# The band gap of crystals that contain aluminium and the search for a prescribed value

The aim is to identify, among 13 crystals that contain aluminium, one with a band gap of 0.41 eV within 0.10 eV. The candidates are calculated one after the other with PBEsol in GPAW. Prior to these calculations, the structures had been relaxed with PBE. The mean atomic mass of each candidate is already known and is listed in the table below.

| candidate | mean atomic mass (u) |
|---|---|
| Mn6AlIn (Pm-3) | 58.9 |
| ScAlIn2N4 (P4mm) | 44.7 |
| MnAl2Te4 (I-42m) | 88.5 |
| YAlN2 (P3m1) | 36.0 |
| Y2ScAlO6 (Cm) | 34.6 |
| Cs2AlAuI6 (P4/mmm) | 125.1 |
| ScAl2N3 (Cm) | 23.5 |
| BaZrAl2O6 (R32) | 37.9 |
| Al4AuPd (R-3m) | 68.6 |
| Al2AgSn2Sb (P-6m2) | 86.8 |
| Ti2AlAg (P4/mmm) | 57.6 |
| Ti3Nb3Al2C4 (P3m1) | 43.7 |
| LuAl3O6 (R3) | 35.2 |

In earlier results for crystals that contain aluminium, the band gap mostly falls as the mean atomic mass rises, a higher mean atomic mass going with a smaller band gap. This trend guides the selection.

For the first candidate, YAlN2, the calculation gives 1.66 eV. A crystal with a higher mean atomic mass is needed because the last value is too high. The choice falls on Ti2AlAg (mean atomic mass 57.6 u), which gives 0.00 eV. Since the value falls short of the target, a candidate with a lower mean atomic mass is chosen, namely ScAlIn2N4 (44.7 u). The calculation yields 0.45 eV. The result lies within the tolerance of the target, so this is the crystal that was looked for, and the search is concluded after three runs.